This section determines the biaxial strain in the (001) plane that brings the density of ZnS (zinc blende) to 3.939 g/cm³, to within 0.005 g/cm³, using PBE as implemented in CP2K. Calculations are available only at the settings -1, 0, +1 and +2 %.

The search begins at +1 %, where the result is 3.967 g/cm³. It is established that stretching a crystal usually lowers its density. Since the value so far is too high, the search moved to +2 %, where the calculation gave 3.937 g/cm³. The result falls within the tolerance, which ends the search after two runs.